We want the thickness of a film with (11-20) faces at which MgZn3Se2S2 (P3m1) has an ionisation energy of 6.68 eV, with a tolerance of 0.01 eV. Each run is an HSE06@PBE calculation in GPAW. All structures had first been relaxed with PBEsol. The properties were then calculated with another method. For this question, the set of allowed settings is fixed: 3.9, 5.9, 7.8 and 9.8 Å.

The first setting tried is 7.8 Å, which gives 6.66 eV. The value is below the target. With only one run we cannot tell which way to move, so we try 3.9 Å. The result is 7.02 eV.

We know the target lies between the results for 3.9 Å and 7.8 Å, so we run at 5.9 Å in between. It gives 6.69 eV. The value is close enough to the target of 6.68 eV, so no further run is needed.